Finding a crystal with a given surface energy among films with (001) faces that contain tin

Among 10 films with (001) faces that contain tin, we look for one with a surface energy of 0.77 J/m² ± 0.03 J/m². Candidates are calculated one by one with PET-OMat-S in UPET 0.3.1.

From earlier calculations, the candidates have the following mean nearest-neighbour distances:

```
candidate       crystal structure    film  mean nearest-neighbour distance (Å)
Ni3Sn2Bi2(001)               C2/m  10.5 Å                                2.588
SnSe(001)               rock salt  15.1 Å                                2.886
Li2AgSn2(001)            I4_1/amd   9.9 Å                                2.776
Cd2Ni3Sn2(001)               C2/m   9.8 Å                                2.564
Ga2Ni3Sn2(001)               C2/m   9.8 Å                                2.453
SnSb(001)               rock salt   6.2 Å                                2.943
IrSn4(001)                   Ccce   9.5 Å                                2.680
Mg2AgSn2(001)            I4_1/amd  15.7 Å                                2.864
Sn(001)                  I4_1/amd   6.3 Å                                2.990
AuSnSb(001)                 P2_13  10.0 Å                                2.751
```

In earlier results on films with (001) faces that contain tin, the surface energy was mostly lower for those with a larger mean nearest-neighbour distance. This trend guides the choice. The search starts with Ga2Ni3Sn2(001), which yields 0.82 J/m². This is too high, so the next candidate has a larger mean nearest-neighbour distance: Cd2Ni3Sn2(001), at 2.564 Å. It gives 0.77 J/m². This crystal is the one that was looked for, so the search ends after two runs.